Finding the biaxial strain in the (001) plane that gives CuRh2Sn (Heusler) a target density

The aim is to find the biaxial strain in the (001) plane at which CuRh2Sn (Heusler) has a density of 10.433 g/cm³ (tolerance 0.010 g/cm³). Calculations were run with PBE in VASP. The available settings are limited to 0, +1.2, +2.4 and +3.6 %.

Starting at +1.2 %, the value obtained is 10.637 g/cm³. The current value is too high, and stretching a crystal usually lowers its density. The search therefore continued with +2.4 %, which produced 10.538 g/cm³. A straight line through the last two runs reaches the target at about +3.7 %. The nearest available setting is +3.6 %, which gives 10.428 g/cm³. As this is close enough to the target of 10.433 g/cm³, no further runs were needed.